Target: an effective hole mass of 0.670 mₑ, within 0.060 mₑ, among 9 crystals that contain aluminium. Each candidate is calculated separately with PBEsol in VASP 6.6.1.

Earlier calculations give the following values of the minimum direct gap for the candidates.

```
candidate     structure  minimum direct gap (eV)
AlGaCu2Se2S2         C2                     0.88
ScAl2BiO6         P-3m1                     2.39
Al4InSb5            R3m                     0.83
AlB3N4            P-43m                     3.43
Al3B3AsN5            Cm                     1.09
LaAlGa2O6            R3                     3.20
TiNbAlO6         P4_2nm                     1.87
YSc3AlInN6         Pmm2                     0.74
MgAl2SnO6           R32                     1.57
```

Earlier results for crystals that contain aluminium show that those with a larger minimum direct gap mostly have a larger effective hole mass. This guides the choice of candidates.

YSc3AlInN6 is taken first. Result: 0.441 mₑ. Below target, so the next choice is Al3B3AsN5, with a larger minimum direct gap of 1.09 eV. It yields 0.572 mₑ. The straight line through the two latest results reaches the target near a minimum direct gap of 1.35 eV. The nearest candidate left is MgAl2SnO6, at 1.57 eV, which gives 0.647 mₑ. With a deviation from 0.670 mₑ inside the tolerance, this crystal is the one sought.